Here's the question. At what pressure does the mean nearest-neighbour distance of GaBP2 (P3m1) reach 2.059 Å, within 0.001 Å? We answer it with PBEsol calculations in VASP. Runs are possible at 0, 1.5, 3 and 6 GPa. That's the full list.

Let's begin at 0 GPa. We get 2.074 Å. Our value is too high. Because pressure usually brings the atoms closer together, the next step is 1.5 GPa. It gives 2.066 Å. Put a straight line through those two points. The target sits at roughly 2.8 GPa. We run 3 GPa, the nearest setting, and get 2.059 Å. Close enough to 2.059 Å. We can stop.